Calculations with PBE0@PBE (GPAW) were used to establish which biaxial strain in the (0001) plane brings the band gap of MoSe2 (P6_3/mmc) to 1.76 eV, with a tolerance of 0.01 eV. For every crystal, the structure entering these calculations had first been relaxed with PBE+D3(BJ). Only the settings 0, +1.2, +2.4 and +3.6 % were accessible in the calculations.

The first run, at 0 %, gives 1.80 eV.

Here the opening run sat at a limit of the range and came out too high. The search therefore turns to the remaining side, where +2.4 % gives 1.76 eV.

The result meets the target of 1.76 eV within the tolerance, which ends the search.